Among 14 point defects in crystals that contain molybdenum, we search for one with a substitution energy of 3.2 eV, within 0.2 eV, calculating each candidate in turn with PBEsol in VASP.

From earlier calculations, the change in volume per atom of each candidate is known. The values are as follows.

```
candidate  crystal structure                      defect  change in volume (%)
Hf2MoSiC4               P3m1  Ta-doped, cell of 32 atoms                  −0.9
MoN                   P6_3mc   V-doped, cell of 32 atoms                  −0.8
AlMoGe                P3_212  Ga-doped, cell of 27 atoms                   0.2
TaNbMoP3                  R3   S-doped, cell of 24 atoms                  −0.1
WMoC2                   Pmm2   N-doped, cell of 32 atoms                  −0.2
HfMoN2                 P-6m2   O-doped, cell of 36 atoms                   0.2
TiMoN2                 P-3m1   P-doped, cell of 36 atoms                   2.9
MoSiC2                  P3m1  Nb-doped, cell of 32 atoms                   0.6
Ta5W4Mo               P4/mmm  Hf-doped, cell of 40 atoms                   0.3
MoB2                  P6/mmm  Cl-doped, cell of 24 atoms                   9.5
AlMoSi                P3_212  Sn-doped, cell of 27 atoms                   1.8
Mo                       bcc  Pb-doped, cell of 32 atoms                   1.3
W2MoN3                 P-6m2  Ta-doped, cell of 24 atoms                   0.6
W3MoSi8                 P2/m  Mn-doped, cell of 24 atoms                  −1.5
```

The search draws on a trend in earlier results for point defects in crystals that contain molybdenum. Those with a larger change in volume per atom mostly show a higher substitution energy.

O-doped HfMoN2 goes first, with a substitution energy of −0.7 eV. The result falls short. The next candidate, P-doped TiMoN2, has a larger change in volume per atom of 2.9 % and yields 3.1 eV. That matches the target of 3.2 eV, and the search ends after two runs.